**The thickness of a hydrogen-capped film with (11-20) faces required for a given band gap of Si3Sn (P3m1)**

This entry determines the thickness of a hydrogen-capped film with (11-20) faces at which Si3Sn (P3m1) attains a band gap of 1.8 eV, within a tolerance of 0.1 eV. The calculations use r2SCAN and were run in VASP 6.6.1. Before these calculations, the structures were relaxed with a different method, PBE. It should be understood that results can be obtained solely at 6.1, 8.1, 10.1 and 12.2 Å.

At 10.1 Å, the starting point, the result is 1.3 eV. Being too low, this value calls for a second run, since the direction of change cannot be inferred from one result. At 6.1 Å the value is 2.3 eV. The target is bracketed by the runs at 6.1 Å and 10.1 Å. A run at the intermediate setting 8.1 Å yields 1.8 eV. The deviation from the target is within the tolerance, and the search ends here.